## Search over pressure for a chosen volume per atom of K2TaNbO6 (Fm-3m)

This search looks for the pressure at which the volume per atom of K2TaNbO6 (Fm-3m) hits 12.78 Å³ to within 0.02 Å³, using r2SCAN as implemented in VASP. Calculations can be done at 0, 2.5, 5 and 7.5 GPa, and at no other setting.

A first calculation at 0 GPa yields 12.92 Å³. Our last value was too high, and since pressure lowers the volume per atom, we know where to look next. The run at 5 GPa gives 12.63 Å³.

A linear estimate from the last two runs points to about 2.4 GPa. We run at the closest available setting, 2.5 GPa, and get 12.77 Å³. That is close enough to 12.78 Å³ to count, so the search ends after three runs.